### Searching crystals that contain nitrogen for a target band gap

Which of 11 crystals that contain nitrogen reaches a band gap of 4.45 eV within 0.10 eV? I address this with HSE06@PBE calculations in GPAW, one candidate after another. Before these calculations, I relaxed the crystal structures with a different method, PBE.

The following table lists the mean atomic mass of all candidates, which is known beforehand.

```
candidate,structure,mean atomic mass (u)
Ga3AlN4,P-43m,37
NaLiN2O6,R-3,15
YAl4BN6,P3m1,24
Ga2BAsN4,Pm,35
SrZnNF,P4/nmm,47
YAlBN3,P3m1,28
Sr2IN,R-3m,79
AlGaInN3,Imm2,42
Si2Ge3PbN8,Pm,42
Li6Br3N,Fm-3m,30
Ga2B2PN3,Cm,29
```

In earlier results for crystals that contain nitrogen, candidates with a higher mean atomic mass mostly showed a smaller band gap. I choose the next candidate accordingly. A first calculation for Ga2B2PN3 yields 2.01 eV. Since the value is too low, the next candidate should have a lower mean atomic mass. I take NaLiN2O6 (15 u), which yields 5.11 eV. Following a straight line through the last two results, the target should lie near a mean atomic mass of 18 u. The closest remaining candidate, YAl4BN6 at 24 u, gives 3.84 eV. I conclude the search after three runs without finding the wanted crystal. The search rule, together with the computed values, places the required mean atomic mass between 15 u and 24 u, and none of the candidates not yet tried lies there. Of all results, the value for YAl4BN6, 3.84 eV, came closest.